Question: at which biaxial strain in the (001) plane does the density of IrO2 (rutile) reach 11.950 g/cm³, within 0.020 g/cm³? Calculations with PBEsol in VASP are used to answer it. Runs are available only at -2.25, -1.5, -0.75 and 0 %.

At 0 %, the starting point, the result is 11.699 g/cm³.

So far the value is too low, and stretching a crystal usually lowers its density. On that basis −1.5 % is next. Outcome: 11.945 g/cm³.

This lies within tolerance of the target of 11.950 g/cm³, and the search ends after two runs.